Searching among crystals with the zinc-blende structure for a given lattice parameter a

Among 11 crystals with the zinc-blende structure, we seek one whose lattice parameter a is 6.231 Å, to within 0.090 Å. Each candidate is calculated in turn with LDA, using VASP.

The table below gives the mean atomic mass of every candidate, which is known beforehand.

```
candidate  mean atomic mass (u)
MoC                        54.0
NiO                        37.3
CdS                        72.2
CeTe                      133.9
TaC                        96.5
FeAs                       65.4
LuSe                      127.0
SrO                        51.8
BaS                        84.7
GaBi                      139.4
BSb                        66.3
```

Earlier results for crystals with the zinc-blende structure show that those with a higher mean atomic mass mostly have a larger lattice parameter a as well. This guides the choice of the next candidate.

For TaC, the first candidate, the lattice parameter a is found to be 4.772 Å.

Too low a value calls for a higher mean atomic mass. The next candidate is GaBi, at 139.4 u, and it yields 6.268 Å.

This crystal is therefore the one sought, and the search ends here.